### Screening crystals that contain cadmium for a target maximum zone-centre phonon frequency without LO shift

Which of 13 crystals that contain cadmium has a maximum zone-centre phonon frequency without LO shift of 359.7 cm⁻¹? A deviation of up to 20.0 cm⁻¹ is accepted. The maximum zone-centre phonon frequency without LO shift is computed with PBE in Quantum ESPRESSO 7.5, for one crystal after another.

The mean atomic mass of every candidate is already known and is listed below.

\begin{tabular}{lrr}
\hline
candidate & structure & mean atomic mass (u) \\
\hline
Cd4HgTe5 & Imm2 & 128.8 \\
MgCdSe2 & P3m1 & 73.7 \\
Zn2Cd2SeS3 & P3m1 & 66.3 \\
Cd4PTe2Br & Pmm2 & 102.0 \\
MgGa4CdO8 & F-43m & 38.8 \\
MgZn2CdSe4 & P-42m & 72.9 \\
MgZnCdS3 & P3m1 & 49.7 \\
CdS & zinc blende & 72.2 \\
La2CdP2Te & P-6m2 & 96.6 \\
Mg3Zn2CdSe6 & P3m1 & 65.8 \\
CdHClO & P6\_3mc & 41.2 \\
Cd3SiO & Pm-3m & 76.3 \\
RbKCd2F6 & Fm-3m & 46.3 \\
\hline
\end{tabular}

Earlier results cover crystals that contain cadmium. They show that a higher mean atomic mass mostly comes with a lower maximum zone-centre phonon frequency without LO shift. The workflow uses this to pick candidates. The search starts with Cd4HgTe5. The result is 145.0 cm⁻¹. The value falls short of the target. A crystal with a lower mean atomic mass is chosen next: Cd4PTe2Br, at 102.0 u. It gives 307.2 cm⁻¹. A linear estimate from the last two results points to a mean atomic mass of about 93.3 u. The closest remaining candidate is La2CdP2Te, with 96.6 u. Its result is 352.1 cm⁻¹. This crystal meets the tolerance. The search among candidates is complete.